We want the transverse strain of Sn2SeS (Pmm2) to come to −0.28 %, within 0.03 %, by changing the strain along [001] under uniaxial stress. Calculations with PBE in CP2K show when it does. Only the settings -1.5, -0.75, +0.75 and +1.5 % are available for runs.

The search begins at −0.75 %, which gives 0.16 %.

Because a crystal that is stretched in one direction usually shrinks across it, a value that is too high points to +0.75 %. That run gives −0.18 %.

Draw a straight line through the last two results: it hits the target near +1.19 %. The nearest setting we can use is +1.5 %, and it gives −0.34 %.

No setting hits the target. The neighbours +0.75 % and +1.5 % give results on either side of −0.28 %, but neither is within the tolerance. The closer one is +1.5 %, with −0.34 %. A straight line between the two reaches −0.28 % at about +1.22 %.